The question here is which strain along [1-100] under uniaxial stress brings the volume per atom of Cu4BrCl3 (P3m1) to 19.22 Å³ within 0.01 Å³, and we address it with PBEsol in Quantum ESPRESSO. Because the runs could be performed only at -1.2, 0, +1.2 and +2.4 %, the search for the wanted value is restricted to these settings.

A first calculation at 0 % gives 19.25 Å³. The value so far was too high. Because stretching a crystal usually gives it more volume, the next run used −1.2 %, which gave 19.22 Å³. The result falls within the tolerance, which ends the search after two runs.